The question is which of 16 crystals that contain zinc has a minimum direct gap of 7.336 eV, to within 0.200 eV. We answer it with mBJ calculations in VASP 6.6.1, one candidate at a time. Before these calculations, the crystal structures are relaxed with r2SCAN. The following table gives the mean atomic mass of each candidate, available before the search.

```
candidate             structure  mean atomic mass (u)
HfZnCu2S4                 I-42m                 62.40
ZnH2SO5                     P-1                 19.94
ZnS                   NiAs type                 48.72
LiZnP              half-Heusler                 34.43
Mg4ZnCdO6                    Pm                 30.92
ZnGeN2                   Pna2_1                 41.51
Mg3ZnSi2Ge2N8                P1                 28.24
Zn7SeS6                    Imm2                 52.07
Zn4Te2SeS                  P3m1                 78.47
ZnS                        P3m1                 48.72
KZnF3          cubic perovskite                 32.29
ZnPtO3                     Cmcm                 61.69
ZnO                    wurtzite                 40.69
ZnSnP2                    I-42d                 61.51
La2TiZnO6                   R-3                 48.71
MgZn2CdS4                  P3m1                 49.46
```

For crystals that contain zinc, earlier results link a higher mean atomic mass to a smaller minimum direct gap in most cases, which directs the search.

1. Starting with Mg4ZnCdO6, we find a minimum direct gap of 4.314 eV.
2. Since the result is too low, the next candidate has a lower mean atomic mass. For ZnH2SO5 (19.94 u), we obtain 7.217 eV.

This crystal meets the requirement, and no further candidates need checking.